The aim is a uniaxial stress of 2.2 GPa (tolerance 0.4 GPa) for Al2Ru (Fddd), to be reached by adjusting the strain along [010] under uniaxial stress. All runs are carried out with MACE at the MACE-MPA-0 level. Only the settings -1.5, -0.75, +0.75 and +1.5 % can be used for runs.

At -0.75 %, a value of -2.2 GPa is obtained. The current value being too low, the next setting is taken on the side indicated by the fact that more stretching needs more tensile stress. At +0.75 %, 2.1 GPa is found. The tolerance is met, and no further runs are needed. In all, two runs were made.